## Screening crystals that contain caesium for a prescribed band gap

Calculations with r2SCAN in VASP are used to search 9 crystals that contain caesium for one with a band gap of 2.30 eV, within 0.10 eV. Only one candidate is calculated at a time. For each candidate, the formation energy has been calculated previously. These values are collected in the table.

| candidate | structure | formation energy (eV/atom) |
|---|---|---|
| Cs3HF2 | Immm | -1.9990 |
| CsRbCu2S4 | C2/m | -0.6963 |
| Cs4Bi3Cl3 | Cm | -1.2010 |
| Cs3CuGe4 | Pmmn | -0.2635 |
| CsRb3Au7Sn2 | R3m | -0.4035 |
| CsTaS3 | P6_3mc | -1.3609 |
| Cs2AgAuBr5Cl | Fmm2 | -1.2158 |
| CsTlCl3 | Fm-3m | -1.5497 |
| Cs2ZrZn3F12 | R-3m | -3.1249 |

The selection is guided by earlier results for crystals that contain caesium, in which a higher formation energy mostly accompanies a smaller band gap.

The search is begun with Cs4Bi3Cl3, for which 0.00 eV is obtained. The value lies below the target. A candidate with a lower formation energy is therefore needed, and Cs3HF2, with -1.9990 eV/atom, is calculated, giving 3.63 eV. A straight line through the last two results puts the target at a formation energy of about -1.7066 eV/atom. Of the remaining candidates, CsTlCl3 comes nearest (-1.5497 eV/atom), and it gives 1.25 eV. On the basis of the results obtained and the rule used to guide the search, the required crystal is expected to have a formation energy between -1.9990 eV/atom and -1.5497 eV/atom. None of the candidates not yet calculated falls within this interval. The closest value found is that of CsTlCl3, 1.25 eV, and the search is therefore ended after three runs.